Finding the pressure that gives ZrVSiGe (Pmm2) the lattice parameter c I want

The aim is to locate the pressure for which the lattice parameter c of ZrVSiGe (Pmm2) comes to 4.7028 Å within 0.0070 Å, using PBEsol in GPAW. Runs are only possible at 0, 2.5, 5, 7.5 and 10 GPa, so the answer has to come from one of those settings.

At 5 GPa, the first result is 4.7642 Å. At this point the result is too high. We know that pressure usually shortens the lattice parameters, so the search moves to 7.5 GPa, and that run gives 4.7314 Å.

From a straight line through the last two runs, the target should be met at around 9.7 GPa. The closest setting is 10 GPa, and it gives 4.7005 Å. That is within the tolerance of the target, so the search stops here.